# Finding a crystal of the right density among crystals of space group R3

Among 9 crystals of space group R3, we look for one whose density is 5.94 g/cm³, allowing 0.07 g/cm³. Each candidate's density is calculated in turn using SevenNet-0 in SevenNet 0.13.0. For each candidate, the mean atomic mass is known in advance, as the following table shows.

| candidate | mean atomic mass (u) |
|---|---|
| Hf3Ge3N8 | 61.8 |
| MgZnSn2O6 | 42.3 |
| MgTi2ZnO6 | 28.1 |
| Al6AsP5 | 32.6 |
| LiNb2HO6 | 29.0 |
| Ti2GaCuO6 | 32.5 |
| In6AsP5 | 76.6 |
| MgCdSn2O6 | 47.0 |
| Y3AlO6 | 39.0 |

To decide which candidate to try, we rely on earlier results for crystals of space group R3, in which those with a higher mean atomic mass mostly also have a higher density.

Beginning with MgCdSn2O6, we find a density of 6.23 g/cm³.

That is too high, so the next candidate should have a lower mean atomic mass: MgZnSn2O6, with 42.3 u, which gives 5.94 g/cm³.

For MgZnSn2O6 we obtain 5.94 g/cm³, close enough to 5.94 g/cm³, so the search is complete after two runs.